We want to know the share of In replaced by Ga for which the volume per atom of In2SbP (P-4m2) comes to 27.018 Å³ within 0.300 Å³. Calculations with PBEsol, carried out in VASP 6.6.1, will tell us. You are limited to the settings 0, 25, 50, 75 and 100 %, and no runs can be made at values in between.

The first calculation, at 0 %, yields 29.797 Å³. Since the first run already sat at an end of the range and came out too high, the search can only move the other way. 50 % gives 26.851 Å³. Since the value now falls within the tolerance, no further runs are needed, and the search finishes after two runs. For an exact value of 27.018 Å³, interpolation between the runs gives a setting of about 47.2 %.